This search asks which pressure gives SiS2 (P3_221) a volume per atom of 20.1 Å³, to within 0.1 Å³. Each step is a PBEsol calculation in VASP 6.6.1. We can compute the crystal only at 0, 1.5, 3 and 4.5 GPa.

The first run, at 3 GPa, gives 19.5 Å³. The current value is too low. It is known that pressure lowers the volume per atom, so the search shifts to 0 GPa and finds 21.0 Å³. Fitting a straight line to the last two runs, we expect the target at about 1.8 GPa. The run at 1.5 GPa, the nearest setting, returns 20.2 Å³. With 20.2 Å³ at 1.5 GPa, the search reaches its goal of 20.1 Å³ after three runs.